RbHgBr3 (cubic perovskite): finding the right pressure for a target maximum zone-centre phonon frequency without LO shift

What pressure puts the maximum zone-centre phonon frequency without LO shift of RbHgBr3 (cubic perovskite) at 205.56 cm⁻¹? Within 3.00 cm⁻¹ is good enough. We try settings one by one with PBEsol in VASP. The choices are 0, 1, 2, 3 and 4 GPa. Those are the only settings we can run.

The first run is at 0 GPa, and it gives 155.58 cm⁻¹.

The first run used the extreme setting. Its value came out too low. That leaves one direction. We try 1 GPa and get 170.48 cm⁻¹.

Put a straight line through those two points. The target sits at roughly 3.4 GPa. We run 3 GPa, the nearest setting, and get 195.32 cm⁻¹.

A linear estimate from the last two runs says about 3.8 GPa. Closest available is 4 GPa. It gives 205.91 cm⁻¹.

That is close enough to 205.56 cm⁻¹. The search is done after four runs.